Reaching a set in-plane stress in KPtS6I (P312) by changing the biaxial strain in the (10-10) plane

For KPtS6I (P312), which biaxial strain in the (10-10) plane brings the in-plane stress to 0.45 GPa, within 0.05 GPa? We calculate it with PBEsol, using VASP 6.6.1. The settings we can actually compute are -1.5, -0.75, +0.75 and +1.5 %, and no others.

Starting from -1.5 %, we obtain -0.50 GPa. The current value is too low, and more stretching needs more tensile stress. So the next run uses +0.75 %. The result is 0.24 GPa. From the last two runs, a straight line gives about +1.39 %. Closest available is +1.5 %, which gives 0.45 GPa. That is inside the tolerance. No further runs are needed.